## Among crystals of space group R3m that contain carbon, one crystal with the wanted elastic constant C13

Calculations with PET-MAD-S 1.6 in UPET 0.3.1 are used to identify which of 14 crystals of space group R3m that contain carbon reaches an elastic constant C13 of 61.3 GPa, within 6.0 GPa. The candidates are treated one at a time. Previous calculations have established the formation energy of all the candidates, which are summarised in the table below.

```
candidate   formation energy (eV/atom)
ZrNbC                          -0.6325
HfTa2NbC4                      -0.8400
NbAuGeC                         0.2144
ScTiCN                         -1.5024
Si4GeSn3C8                      0.2905
Si4Ge3SnC8                      0.1167
ZrHf2AsC                       -0.7866
TiNb4C2N3                      -1.1060
Ti5W3C4                        -0.5206
TaMoSiC                        -0.2992
HfNbC                          -0.6657
GePb3C4                         1.3023
Ge4Sn2Pb3C                      0.4450
TiNbC                          -0.7008
```

For crystals of space group R3m that contain carbon, earlier work suggests a general tendency: where the formation energy is higher, the elastic constant C13 is mostly lower. The search makes use of this.

1. Beginning with ZrNbC, the elastic constant C13 is found to be 74.2 GPa.
2. Too high, then. Moving to a higher formation energy leads to Ti5W3C4 (-0.5206 eV/atom), for which the calculation returns 125.5 GPa.
3. Contrary to expectation, Ti5W3C4 lies further from the target. The formation energy alone does not decide the outcome, and the search goes on. With the value above the target, Si4GeSn3C8 is chosen for its higher formation energy of 0.2905 eV/atom. Its result is 63.2 GPa.

This crystal fulfils the requirement, and no further candidates need to be examined.